Finding the right pressure for a chosen lattice parameter a in Al2Ga2P3N (R3m)

The goal is a lattice parameter a of 3.6855 Å for Al2Ga2P3N (R3m), give or take 0.0040 Å. The question is what pressure gets there. We use MACE-MPA-0 calculations in MACE 0.3.16 to find out. Runs were possible at a fixed set of settings only. These were 0, 1.5, 3 and 6 GPa.

The first run is at 0 GPa. It gives 3.7569 Å. The current value is too high. Here the physics helps, since pressure usually shortens the lattice parameters. The next setting is therefore 3 GPa. It gives 3.7178 Å. Draw a straight line through the last two points. It reaches the target near 5.5 GPa. At 6 GPa, the nearest option, the result is 3.6833 Å. This is close enough to the target of 3.6855 Å. The search stops after three runs.